Finding the strain along [001] under uniaxial stress that gives Ge5Sn (I-4m2) a target volume per atom

Goal: a volume per atom of 24.89 Å³ for Ge5Sn (I-4m2), within 0.02 Å³, by varying the strain along [001] under uniaxial stress. All runs use PBEsol in GPAW 26.7.0. Runs are possible only at -0.75, 0, +0.75 and +1.5 %.

Starting at 0 %, the result is 24.78 Å³. The current value is too low. Since stretching a crystal usually gives it more volume, the next run uses +1.5 %, which gives 24.94 Å³.

From a straight line through the last two results, the target lies near +1.03 %. At +0.75 %, the closest available setting, the result is 24.86 Å³. The results for +0.75 % and +1.5 % bracket 24.89 Å³, and no setting lies between them. Both miss the tolerance. +0.75 % is the closer, at 24.86 Å³. A straight line through the two results crosses the target at about +1.03 %.